Picking from crystals of space group P3m1 that contain nitrogen a crystal with the right density of states near the Fermi level

Among 9 crystals of space group P3m1 that contain nitrogen, the aim was to find one whose density of states near the Fermi level is 0.55 states/eV per atom, give or take 0.01 states/eV per atom. Each candidate was calculated in turn with LDA, using Quantum ESPRESSO 7.5. The structures had already been relaxed with r2SCAN before any of these calculations. The table below lists each candidate together with its mean atomic mass, known beforehand.

```
candidate   mean atomic mass (u)
Ti3NbAl2N2                  39.8
ZrHfTiN3                    59.9
ZrHfRuN3                    68.8
NbWCN                       75.7
HfW2CN2                     97.7
Ti3Al2RuN2                  40.8
Ti3VAl2N2                   34.6
HfNb2CN2                    67.4
Ti3TaAl2N2                  50.8
```

For crystals of space group P3m1 that contain nitrogen, previous results suggest that where the mean atomic mass is higher, the density of states near the Fermi level is mostly lower. I let that guide the search.

I started with NbWCN, which came out at 0.45 states/eV per atom. With the result too low, I turned to Ti3TaAl2N2, which has a lower mean atomic mass (50.8 u), and obtained 0.44 states/eV per atom. The value for Ti3TaAl2N2 moved away from the target rather than towards it, a sign that the mean atomic mass alone doesn't decide things. With the result too low, I turned to Ti3VAl2N2, which has a lower mean atomic mass (34.6 u), and obtained 0.55 states/eV per atom. So this is the crystal in question, and the search ended after three runs.